## Searching crystals of two elements for a target minimum direct gap

Calculations with G0W0@r2SCAN in VASP 6.6.1, made for one candidate at a time, are to find which of 15 crystals of two elements has a minimum direct gap of 4.244 eV, within 0.200 eV. All structures used here had first been relaxed with r2SCAN.

The mean atomic mass of each candidate is already known and is listed below.

| candidate | mean atomic mass (u) |
|---|---|
| HfO2 (Pnma) | 70.16 |
| SrO (P6_3/mmc) | 51.81 |
| BP (wurtzite) | 20.89 |
| GaSe (Pnnm) | 74.35 |
| ZnTe (wurtzite) | 96.49 |
| ZnTe (P6_422) | 96.49 |
| Si4Sn (C2/m) | 46.21 |
| GeO2 (P3_121) | 34.88 |
| BiO2 (C2/c) | 80.33 |
| ZnS (R3m) | 48.72 |
| SrO (rock salt) | 51.81 |
| Ag2S (Cmcm) | 82.60 |
| Ag2Te (Cmcm) | 114.45 |
| ZnSe (P6_3mc) | 72.18 |
| MgTe (P4_2/mnm) | 75.95 |

For crystals of two elements, previous results indicate that the minimum direct gap is mostly smaller where the mean atomic mass is higher. The search uses this to select candidates. For ZnTe (P6_422), the first candidate, the calculated minimum direct gap is 1.478 eV. This is too low, so a crystal with a lower mean atomic mass comes next: SrO (P6_3/mmc), with a mean atomic mass of 51.81 u. It gives 4.179 eV. The result agrees with 4.244 eV within the tolerance, which identifies this crystal as the one sought.